## Screening crystals of space group R-3m by effective electron mass

Task: pick out, from 15 crystals of space group R-3m, one with an effective electron mass of 0.156 mₑ (within 0.020 mₑ). The effective electron mass comes from PBEsol runs in the unnamed code, one crystal per run.

From earlier calculations we have the minimum direct gap of all candidates. The table lists them.

| candidate | minimum direct gap (eV) |
|---|---|
| YAuO2 | 2.5 |
| Pb2TeSe | 0.4 |
| Ca3LiMgB3N6 | 2.7 |
| Cs2Ge2O3 | 1.0 |
| ScAgO2 | 2.7 |
| LiSbSe2 | 0.5 |
| Al4GaN5 | 4.1 |
| MgCdO2 | 1.8 |
| Y4InN5 | 1.1 |
| GaAgO2 | 1.8 |
| AlAgO2 | 2.8 |
| MgSn3C4N8 | 1.9 |
| Sc3GaN4 | 1.5 |
| KBiO2 | 1.7 |
| Sr3Ta2O8 | 4.2 |

Earlier work on crystals of space group R-3m helps here. In those crystals, the effective electron mass mostly rises as the minimum direct gap rises. So we pick candidates accordingly.

We begin with ScAgO2. It gives 0.587 mₑ. Too high. The next candidate should have a smaller minimum direct gap. We take Pb2TeSe (0.4 eV), which gives 0.116 mₑ. Drawing a straight line through the last two results suggests a minimum direct gap of about 0.6 eV. Next is LiSbSe2, which comes nearest with 0.5 eV. It returns 0.167 mₑ. So this crystal is the one sought. We stop here.